Task: find the thickness of a film with (010) faces at which the ionisation energy of Ga2In2SbAs3 (Cm) reaches 4.77 eV, within 0.01 eV. Calculations use PBEsol in VASP 6.6.1. The run grid is fixed at 4.2, 6.3, 8.5 and 10.6 Å. Points between these settings cannot be run.

We begin at 6.3 Å and get 4.86 eV. Too high, and one point cannot show the trend. Second run at 8.5 Å: 4.82 eV. Still short of the target. We continue in the same direction to 10.6 Å and get 4.77 eV. The target was 4.77 eV. This result is within the tolerance, so the search stops.